Searching crystals of two elements for a target density

The aim is to find which of 15 crystals of two elements has a density of 2.365 g/cm³ to within 0.400 g/cm³. Candidates are taken one at a time and calculated with WC in SIESTA. The mean atomic mass is known beforehand for all candidates and is given in the following table.

<table>
<tr><th>candidate</th><th>structure</th><th>mean atomic mass (u)</th></tr>
<tr><td>CoSi2</td><td>fluorite</td><td>38.4</td></tr>
<tr><td>CsBr</td><td>CsCl type</td><td>106.4</td></tr>
<tr><td>W6Mo</td><td>C2/m</td><td>171.3</td></tr>
<tr><td>CaC2</td><td>P-1</td><td>21.4</td></tr>
<tr><td>CdO</td><td>zinc blende</td><td>64.2</td></tr>
<tr><td>FePb</td><td>P2_13</td><td>131.5</td></tr>
<tr><td>Ta2O5</td><td>I4/mmm</td><td>63.1</td></tr>
<tr><td>CoRu5</td><td>P-3m1</td><td>94.0</td></tr>
<tr><td>LiAl2</td><td>fluorite</td><td>20.3</td></tr>
<tr><td>ScP</td><td>rock salt</td><td>38.0</td></tr>
<tr><td>Mn6O</td><td>P-31m</td><td>49.4</td></tr>
<tr><td>PbF2</td><td>Pnma</td><td>81.7</td></tr>
<tr><td>PtSi</td><td>I-4m2</td><td>111.6</td></tr>
<tr><td>GeO2</td><td>rutile</td><td>34.9</td></tr>
<tr><td>Si3Ge</td><td>Pmma</td><td>39.2</td></tr>
</table>

Among crystals of two elements, a higher mean atomic mass mostly goes with a higher density, according to earlier results. This guided which candidate to try next. The first candidate is ScP, and its density comes out as 3.468 g/cm³. The result is above the target. We therefore pick CaC2, whose mean atomic mass is lower at 21.4 u, and obtain 2.276 g/cm³. Since this crystal meets the target, we stop here.